## Finding the share of Ga replaced by Al that gives Ga8As7P (Cm) a chosen mean nearest-neighbour distance

For Ga8As7P (Cm), I searched for the share of Ga replaced by Al that gives a mean nearest-neighbour distance of 2.489 Å within 0.001 Å, using calculations with revPBE in GPAW. My calculations are limited to the settings 0, 25, 62.5, 75 and 100 %.

My first run, at 100 %, gave 2.472 Å.

Since I had started at one end of the range and the result was too low, I could only move in one direction. I chose 62.5 % next, and it gave 2.475 Å.

The last step went the right way but not far enough, so I went further on to 0 %. This gave 2.489 Å.

That is close enough to the target of 2.489 Å, and the search ended after three runs.